### Screening crystals of space group C2/m by density

Goal: a density of 7.8 g/cm³, within 0.3 g/cm³, among 11 crystals of space group C2/m. Candidates are calculated singly with PBEsol in VASP 6.6.1.

The mean atomic mass of each candidate is already known and is listed below.

| candidate | mean atomic mass (u) |
|---|---|
| Nb3VO8 | 38.14 |
| Ge2OF5 | 32.03 |
| Ga2S3 | 47.13 |
| Ga4Ni3 | 65.00 |
| Na6ZnGa2 | 38.09 |
| Nb5Te2S2 | 87.09 |
| In5Sn | 115.47 |
| TaInN2O | 67.96 |
| AlIn3Cu4O8 | 47.10 |
| Ti2W3 | 129.45 |
| Na6ZnCd2 | 47.57 |

For crystals of space group C2/m, earlier results link mean atomic mass and density: where the mean atomic mass is higher, the density is mostly higher. This trend guides the choice.

We start with AlIn3Cu4O8 and obtain 6.1 g/cm³.

This is too low, so the next candidate has a higher mean atomic mass: TaInN2O, at 67.96 u. It gives 9.3 g/cm³.

Linear estimate for the mean atomic mass: about 58.18 u. The nearest remaining candidate, Ga4Ni3 at 65.00 u, gives 7.7 g/cm³.

That meets the tolerance. The search ends here after three runs.